We wish to know the biaxial strain in the (010) plane at which the band gap of Al2Ga2InP5 (Imm2) comes to 0.973 eV, give or take 0.060 eV. Calculations with vdW-DF-cx, carried out in SIESTA 5.4.2, will settle the question. Runs are available at -3.6, -2.4, -1.2 and 0 % only, so the answer must be sought among these settings.

Starting at -3.6 %, the result is 0.829 eV. With the first run made at a limit of the range and its value too low, settings on only one side are left for consideration. -2.4 % is selected next. The result is 1.124 eV. The target of 0.973 eV lies between the results for -3.6 % and -2.4 %, which are neighbouring settings, but neither result is within the tolerance. The closer of the two is -3.6 %, with 0.829 eV. A straight line between the two results reaches the target at about -3.0 %.